## Biaxial strain in its plane required for a given mean nearest-neighbour distance of WS2 (single layer)

Calculations with r2SCAN in VASP determine which biaxial strain in its plane brings the mean nearest-neighbour distance of WS2 (single layer) to 2.422 Å, within 0.001 Å. Runs are possible only at the following settings: -0.8, 0, +0.8 and +1.6 %.

Starting point: +0.8 %, with a result of 2.416 Å.

So far the result is too low. It is known that stretching a crystal usually moves its atoms apart. The next setting is therefore +1.6 %, and it yields 2.422 Å. This is within the tolerance of the target, and the search stops after two runs.